**Adjusting strain along [001] under uniaxial stress to reach a target volume per atom in AlGa3P4 (Pmm2)**

At which strain along [001] under uniaxial stress does AlGa3P4 (Pmm2) have a volume per atom of 20.680 Å³, to within 0.010 Å³? Calculations with PET-OMat-S in UPET are used to answer this. Runs are possible only at the following settings: -3, -2, -1 and 0 %.

At 0 %, the first result is 20.869 Å³.

The value so far is too high. Because stretching a crystal usually gives it more volume, the next run uses −2 %, which gives 20.712 Å³.

Since the value moved the right way but fell short, −3 % is tried next, with a result of 20.637 Å³.

At this point the search stops with no setting inside the tolerance. For the neighbours −3 % and −2 % the results enclose 20.680 Å³, and the nearer one is −2 %, with 20.712 Å³. Drawing a straight line between the two results gives about −2.4 % for the target.